Among 10 crystals of space group Pmmn, one with a maximum zone-centre phonon frequency without LO shift of 636.8 cm⁻¹ is sought, within 30.0 cm⁻¹. The maximum zone-centre phonon frequency without LO shift comes from SevenNet-l3i5 runs in SevenNet, one candidate after the other.

Below is the mean nearest-neighbour distance for each candidate, as found in earlier calculations.

| candidate | mean nearest-neighbour distance (Å) |
|---|---|
| LiTa3O8 | 1.88 |
| Ni3Pd | 2.50 |
| NiPd | 2.52 |
| Ta3AgO8 | 1.93 |
| RhRu3 | 2.66 |
| HfTiC2 | 2.21 |
| Mg2Zn2OF6 | 1.99 |
| Cu3Sn | 2.64 |
| Ta3CuO8 | 1.89 |
| BaSrCuO3 | 2.18 |

Earlier results for crystals of space group Pmmn show that those with a larger mean nearest-neighbour distance mostly have a lower maximum zone-centre phonon frequency without LO shift. This guides the choice of candidate.

First: Cu3Sn. Result: 211.0 cm⁻¹.

The last result is too low. A smaller mean nearest-neighbour distance points to HfTiC2 (2.21 Å), which gives 678.1 cm⁻¹.

Since the value is too high, Ni3Pd is tried next for its larger mean nearest-neighbour distance of 2.50 Å. It gives 262.0 cm⁻¹.

The search stops here. Judging by the results and the rule that guided the search, a crystal with 636.8 cm⁻¹ should have a mean nearest-neighbour distance from 2.21 Å to 2.50 Å. No candidate still untried has a mean nearest-neighbour distance in that window. The closest was HfTiC2, with 678.1 cm⁻¹.